Out of 11 films that contain oxygen, which one comes to an electron affinity of 5.413 eV, within 0.200 eV? We check the candidates one after another with AM05 in SIESTA. Previous calculations provide a starting point: the mean nearest-neighbour distance of each candidate, shown here.

| candidate | crystal structure | film | mean nearest-neighbour distance (Å) |
|---|---|---|---|
| GeO2(0001) | P3_221 | 7.6 Å | 1.779 |
| ZnO(10-10) | – | 8 Å, O at the surface | 1.913 |
| In2O3(10-11) | R-3c | 9.2 Å | 2.089 |
| MgZn3O4(010) | Amm2 | 11.7 Å | 1.918 |
| LiTaO3(11-20) | R-3 | 10.5 Å | 1.916 |
| CsClO3(11-20) | R3m | 6.3 Å | 1.849 |
| Ta2ZnO6(001) | P4_2/mnm | 4.6 Å | 1.847 |
| NbCuO3(100) | C2/m | 5.1 Å | 1.842 |
| AgAsO2(001) | C2 | 6.3 Å | 1.922 |
| LaLuO3(11-20) | P3m1 | 7.5 Å | 2.182 |
| ZrHfO4(001) | P2_1 | 10.5 Å | 2.021 |

Previous results give us a rule of thumb for films that contain oxygen. When their mean nearest-neighbour distance is larger, their electron affinity is mostly smaller, and this guides the choice.

The search begins with ZnO(10-10), giving 4.668 eV. Since the value falls short, we look for a smaller mean nearest-neighbour distance and choose CsClO3(11-20), with 1.849 Å. Its result is 0.940 eV. CsClO3(11-20) breaks the rule of thumb. Its result lies further from the target, which shows that the mean nearest-neighbour distance alone does not decide the outcome. Since the value falls short, we look for a smaller mean nearest-neighbour distance and choose GeO2(0001), with 1.779 Å. Its result is 5.569 eV. With this result, the search is over: this is the crystal we wanted, found after three runs.